Lattice parameter a of Mg2Si (antifluorite) as a function of share of Mg replaced by Zn

This section finds the share of Mg replaced by Zn giving Mg2Si (antifluorite) a lattice parameter a of 5.937 Å, within 0.020 Å, using BEEF-vdW calculations in VASP. No runs are provided outside the set 0, 25, 50, 87.5 and 100 %.

At 25 %, the first calculation yields 6.261 Å. Above target, direction unknown. Next run at 50 %: 6.125 Å. A linear estimate based on the last two runs gives 85 %. The closest available setting is 87.5 %. It yields 5.996 Å. Continuing in the same direction, the run at 100 % gives 5.946 Å. This value meets the target within the tolerance, and the search is finished after four runs.